A target phonon-limited electron mobility at 300 K in the strained plane of 285.15 cm²/(V s) for SnO2 (rutile), within 2.00 cm²/(V s), is approached by varying the biaxial strain in the (001) plane, with each run computed using PBEsol in Quantum ESPRESSO. The mobility also draws on other calculations: HSE06 bands from VASP, and GGA electron–phonon couplings from Quantum ESPRESSO. The search was confined to the discrete settings -2.4, -1.6, -0.8 and 0 %.

A value of 277.03 cm²/(V s) results from the initial calculation at -1.6 %. A value below the target is obtained, so a second point is required to establish the trend. At 0 %, 298.40 cm²/(V s) results. A straight line through the last two runs reaches the target at about -0.99 %. The nearest available setting, -0.8 %, gives 286.45 cm²/(V s). The result falls within the tolerance, and the search was terminated at this point.